Searching crystals that contain selenium for a target effective hole mass

We want a crystal with an effective hole mass of 1.37 mₑ, give or take 0.02 mₑ, from a set of 13 crystals that contain selenium. Each candidate gets its own LDA calculation in GPAW. Before the calculations, each structure was relaxed with PBE.

Earlier calculations give the band gap for each candidate:

| candidate | structure | band gap (eV) |
|---|---|---|
| GaAuGeSe4 | I-4 | 0.4 |
| Mg6TeSe4S | P3m1 | 1.3 |
| NaLi3TiSe4 | P-43m | 2.1 |
| Pb2SeS | Fd-3m | 0.4 |
| ZnPbTeSe | P3m1 | 0.6 |
| Mg4Zn4Te5Se3 | Pm | 1.0 |
| ScBi3Se2O4 | Amm2 | 1.1 |
| Zn3CdSe2S2 | P3m1 | 0.5 |
| Pb2SeS | Imma | 0.3 |
| MgPbTeSe | P3m1 | 0.8 |
| ZnBe3Se3S | R3m | 2.5 |
| CdPbTeSe | P3m1 | 0.4 |
| Zn2Cd2Te3Se | Pmm2 | 0.3 |

Earlier results for crystals that contain selenium show that those with a larger band gap mostly have a larger effective hole mass. We use this to choose the next candidate. For ZnPbTeSe, the first candidate, the calculation gives 0.48 mₑ. Since the result is too low, we turn to NaLi3TiSe4, which has a larger band gap (2.1 eV). It gives 1.38 mₑ. This is the crystal we were looking for, so the search stops here.